Task: search 8 crystals that contain vanadium for a c-axis phonon-limited resistivity at 300 K of 18.77 μΩ cm within 1.00 μΩ cm, running r2SCAN in the unnamed plane-wave code for one candidate at a time.

From earlier calculations, the candidates have the following values of Drude plasma energy.

```
candidate  structure  Drude plasma energy (eV)
TiTaV2Ge2       P4mm                     3.523
TaVC2          P-3m1                     4.377
V3W           P4/mmm                     7.445
V2GeC            R3m                     3.951
VWN2           P-6m2                     5.392
ZrTaVN3          P-6                     3.194
ZrVC2          P-6m2                     3.573
V2Ga          I4/mmm                     4.038
```

For crystals that contain vanadium, earlier results show that those with a higher Drude plasma energy mostly have a lower c-axis phonon-limited resistivity at 300 K, so the choice follows Drude plasma energy. The first candidate is V2GeC, with a c-axis phonon-limited resistivity at 300 K of 41.76 μΩ cm. The result is above the target, so we move to a higher Drude plasma energy and take VWN2, at 5.392 eV. Result: 14.27 μΩ cm. This is too low, so a crystal with a lower Drude plasma energy comes next: TaVC2, with a Drude plasma energy of 4.377 eV. It gives 19.71 μΩ cm. This is the one looked for. It agrees with 18.77 μΩ cm within the tolerance.